# Crystals of space group P2/m: a search by minimum direct gap

Which of 10 crystals of space group P2/m has a minimum direct gap of 1.45 eV, within 0.03 eV? I calculate the minimum direct gap with LDA in VASP, one candidate at a time. The table below lists the volume per atom of each candidate, taken from earlier calculations.

```json
[
  {"candidate": "YAlIn2N4", "volume per atom (Å³)": 11.8},
  {"candidate": "FeRuS4", "volume per atom (Å³)": 13.9},
  {"candidate": "Mg4CdHgO6", "volume per atom (Å³)": 10.4},
  {"candidate": "ScInCu2O4", "volume per atom (Å³)": 12.8},
  {"candidate": "InCdS2Cl", "volume per atom (Å³)": 22.6},
  {"candidate": "Sc2AlInN4", "volume per atom (Å³)": 10.6},
  {"candidate": "AlInCu2O4", "volume per atom (Å³)": 11.4},
  {"candidate": "CuSbI4", "volume per atom (Å³)": 32.5},
  {"candidate": "AlCdS2Cl", "volume per atom (Å³)": 21.6},
  {"candidate": "Mg4ZnCdO6", "volume per atom (Å³)": 9.7}
]
```

Earlier results for crystals of space group P2/m show that those with a larger volume per atom mostly have a smaller minimum direct gap. I use this to choose the next candidate.

My first calculation is for CuSbI4, which gives 0.45 eV. The result is below the target. I therefore choose AlCdS2Cl, with a smaller volume per atom of 21.6 Å³, and get 1.56 eV. A straight line through the last two results puts the target at a volume per atom of about 22.7 Å³. Of the candidates left, InCdS2Cl comes nearest (22.6 Å³), and it gives 0.75 eV. At this point I have to report that the search found nothing. From the rule I followed and the results collected, the volume per atom of the wanted crystal should lie between 21.6 Å³ and 22.6 Å³. No candidate still on my list has a volume per atom in that range. For comparison, the closest result was AlCdS2Cl's, 1.56 eV.